For GeSnO4 (Pnc2), I searched for the biaxial strain in the (001) plane that gives a mean nearest-neighbour distance of 1.884 Å within 0.003 Å, using rigid-ion Morse in LAMMPS. Only -3, -1.5, 0, +1.5 and +3 % can be run, and nothing in between.

First run, at 0 %: 1.869 Å. The last value is too low, and stretching a crystal usually moves its atoms apart. The next setting is therefore +1.5 %, with a result of 1.884 Å. This meets the target within the tolerance. Total: two runs.